Selecting from crystals of space group P6_3/mmc that contain oxygen by density

The aim is to find which of 10 crystals of space group P6_3/mmc that contain oxygen has a density of 4.112 g/cm³, to within 0.200 g/cm³. The density is calculated for one candidate at a time with PBE+D3(BJ) in GPAW 26.7.0.

For each candidate, the mean atomic mass is known in advance:

| candidate | mean atomic mass (u) |
|---|---|
| CuO | 39.77 |
| LiO | 11.47 |
| GaAgO2 | 52.40 |
| AlInO3 | 37.96 |
| WO2 | 71.95 |
| LiGaO2 | 27.17 |
| TaO2 | 70.98 |
| GaCuO2 | 41.32 |
| LuAlO3 | 49.99 |
| GaInO2 | 54.14 |

Earlier results for crystals of space group P6_3/mmc that contain oxygen show that those with a higher mean atomic mass mostly have a higher density, which guides the choice of candidate.

The search starts with LuAlO3, which gives 7.239 g/cm³. The value is above the target. The next candidate has a lower mean atomic mass: LiGaO2, at 27.17 u, which gives 4.042 g/cm³. This crystal is therefore the one that was looked for, and no further candidates need checking.